Biaxial strain in the (100) plane as a means of setting the in-plane stress of PbTiO3 (P4mm)

At which biaxial strain in the (100) plane does the in-plane stress of PbTiO3 (P4mm) come to -2.79 GPa, within 0.30 GPa? This question is addressed by PBE calculations performed with VASP 6.6.1. The settings considered here are limited to -2.4, -1.2, +1.2 and +2.4 %.

The first calculation, at +2.4 %, gives 2.37 GPa. The result to date is too high. It is established that more stretching needs more tensile stress, so the search continues with +1.2 %, for which a value of 1.25 GPa is obtained. A linear estimate based on the last two runs places the target near -3.1 %. The closest setting available is -2.4 %, which yields -2.98 GPa. Agreement with -2.79 GPa is thus achieved within the tolerance, concluding the search after three runs.

The runs are tabulated below in the order in which they were made.

| strain (%) | in-plane stress (GPa) |
|---|---|
| 2.4 | 2.37 |
| 1.2 | 1.25 |
| -2.4 | -2.98 |